The question is at which biaxial strain in the (0001) plane the band gap of MgH2O2 (P-3m1) reaches 6.109 eV, within 0.010 eV. I answered it with HSE06@PBE calculations in GPAW. These runs start from structures that had already been relaxed with PBE+D3(BJ). Runs are restricted to the following settings: 0, +1, +2 and +3 %.

At +2 %, the first calculation gives 6.189 eV.

That is too high, and one run does not show which way to go, so the second run is at +3 %. It gives 6.104 eV.

The value is acceptably close to 6.109 eV, so no further runs are needed.